### Identifying films that contain cadmium with a target electron affinity

This study searches 8 films that contain cadmium for an electron affinity of 3.587 eV within 0.030 eV. Each candidate is evaluated in turn with PBE+D3 as implemented in GPAW 26.7.0. The crystal structures had previously been relaxed with PBE.

The band gap of each candidate, known from earlier calculations, is listed below.

| candidate | crystal structure | film | band gap (eV) |
|---|---|---|---|
| CaCdF4(100) | Pmmn | 5.8 Å | 3.609 |
| Cd2TeSe(11-20) | P3m1 | 9.1 Å | 1.460 |
| CdHgTeSe(11-20) | R3m | 4.6 Å | 1.756 |
| ZnCdTe2(11-20) | P3m1 | 9.0 Å | 1.769 |
| CdS(10-10) | wurtzite | 7.3 Å | 1.591 |
| MgZnCdTe3(11-20) | P3m1 | 6.8 Å | 1.816 |
| CdTe(10-10) | wurtzite | 12.1 Å | 1.250 |
| CdSnO3(100) | C2/m | 17.4 Å | 0.772 |

For films that contain cadmium, earlier data suggest that the electron affinity is mostly smaller where the band gap is larger, which is used to direct the search.

The first candidate, Cd2TeSe(11-20), gives an electron affinity of 4.136 eV.

With the value too high, a larger band gap is sought, and MgZnCdTe3(11-20) (1.816 eV) is selected. It returns 3.590 eV.

This crystal thus satisfies the target, and the search ends after two runs in total.